The question is which of 10 crystals that contain lithium has a band gap of 3.3 eV, within 0.2 eV. I calculate the band gap with LDA in SIESTA 5.4.2, one candidate at a time. The table below gives the known mean atomic mass of each candidate.

| candidate | structure | mean atomic mass (u) |
|---|---|---|
| Li3In | Fm-3m | 33.91 |
| Li8SnO6 | R-3 | 18.01 |
| LiTaO3 | P4/mbm | 47.18 |
| Li3BrO | Pm-3m | 23.34 |
| LiNi2Si | Heusler | 38.10 |
| NaLi7Se4 | P-43m | 32.29 |
| Na3LiO2 | Pn-3m | 17.98 |
| LiAu8 | I4/mmm | 175.86 |
| LiInTe2 | P3m1 | 94.24 |
| LiAgGe | P6_3/mmc | 62.48 |

Earlier results for crystals that contain lithium show that those with a higher mean atomic mass mostly have a smaller band gap. This relation guides the choice among the candidates. The first calculation, for LiTaO3, gives a band gap of 2.3 eV. The value lies below the target, which points to a lower mean atomic mass. The next candidate is Li3BrO, with 23.34 u, and it yields 4.4 eV. A straight line through the last two points gives a target mean atomic mass of roughly 35.83 u. Among those left, Li3In is closest at 33.91 u, and its result is 0.0 eV. From the last two runs, a straight line reaches the target at a mean atomic mass of about 25.98 u. I took NaLi7Se4 (32.29 u), the nearest one left, and got 3.2 eV. That is within tolerance of the target, so this is the crystal the search was for.